At which biaxial strain in the (001) plane does Cd6TeSe2S3 (Cm) have a volume per atom of 27.916 Å³, to within 0.020 Å³? Calculations with r2SCAN in the unnamed code are used to answer this. We can run the calculations at -1, -0.5, 0, +0.5 and +1 %, and at no other settings.

A first run at 0 % comes out at 28.025 Å³. At present the value is too high. Physics tells us that stretching a crystal usually gives it more volume, so -1 % comes next. Its result is 27.797 Å³. The linear estimate through the last two points is about -0.48 %. At -0.5 %, the nearest setting available, the result is 27.912 Å³. This lies within the tolerance, so the search ends here.

The table below lists every run described above, in the order in which it was made.

| strain (%) | volume per atom (Å³) |
|---|---|
| 0 | 28.025 |
| -1 | 27.797 |
| -0.5 | 27.912 |